# Determination of the share of C replaced by B that gave Hf2Nb4C5 (C2) the wanted density

At which share of C replaced by B does the density of Hf2Nb4C5 (C2) come to 8.71 g/cm³, within 0.04 g/cm³? PBE calculations in VASP were used to find out. Runs were possible only at 0, 40, 60, 80 and 100 %.

The starting point was 40 %. The result was 9.05 g/cm³.

The first value was above the target. A probe at 60 % was made next and yielded 8.90 g/cm³.

A linear estimate from the last two results put the target at about 85 %. The run was made at 80 %, the closest setting, and gave 8.72 g/cm³.

The result met the target of 8.71 g/cm³ within the tolerance, so no further runs were made.

A complete log of the runs, in order of execution, follows.

```
share replaced (%)  density (g/cm³)
40                             9.05
60                             8.90
80                             8.72
```